Finding the biaxial strain in the (001) plane that gives TaNbO5 (Pmn2_1) a chosen strain normal to the plane

This section searches for the biaxial strain in the (001) plane that gives TaNbO5 (Pmn2_1) a strain normal to the plane of 2.7 %, within 0.2 %, using SevenNet-0 in SevenNet. The workflow can run calculations only at -3, -1.5, +1.5 and +3 %.

Our first setting is -1.5 %. The result is 1.3 %. The next run uses -3 %. It was chosen because the value so far is too low and because a crystal that is stretched in a plane usually gets thinner across it. The result is 2.7 %. That is close enough to 2.7 % to fall within the tolerance, and the search stops after two runs.